Determination of the pressure that gives KScSn2O6 (P4/mmm) the required volume per atom

At which pressure does KScSn2O6 (P4/mmm) attain a volume per atom of 12.614 Å³, within a tolerance of 0.040 Å³? Calculations with MACE-MPA-0+D3(BJ) in MACE are used to answer this. Runs can be carried out at 0, 4, 8 and 12 GPa only.

Starting at 0 GPa, the value obtained is 12.919 Å³. The present value is too high. As pressure lowers the volume per atom, the appropriate next setting is 4 GPa. The calculation at this setting gives 12.624 Å³. As this lies within the tolerance, the search terminates here.